Which biaxial strain in the (001) plane gives Hf2Ti3NbN6 (C2/m) the desired in-plane stress

We ask at which biaxial strain in the (001) plane the in-plane stress of Hf2Ti3NbN6 (C2/m) reaches -14.329 GPa, within 1.000 GPa. PBEsol calculations in VASP 6.6.1 answer this. Calculations are available only at -2, -1, +1 and +2 %.

The first run, at +1 %, gives 6.199 GPa. The value so far is too high. Since more stretching needs more tensile stress, the next run uses -1 %. It gives -6.752 GPa.

A straight line through the last two points meets the target near -2.2 %. We take -2 %, the nearest setting, which gives -14.132 GPa. This value is close enough to -14.329 GPa. The search is complete after three runs.